Worked exercise: using GFN1-xTB in tblite 0.8.0, determine the strain along [0001] under uniaxial stress for which the mean nearest-neighbour distance of SiGe (wurtzite) equals 2.445 Å to within 0.002 Å. Runs are available at -3.6, -2.4, -1.2 and 0 % only, so the answer must be sought among these settings.

Starting at -3.6 %, the result is 2.432 Å.

As the current value is too low and stretching a crystal usually moves its atoms apart, the search moves to -1.2 %. This gives 2.462 Å.

The straight line through the last pair of points crosses the target at about -2.6 %, so the next run is at -2.4 %, the nearest setting. It yields 2.446 Å.

This meets the target of 2.445 Å within the tolerance, and the search ends after three runs.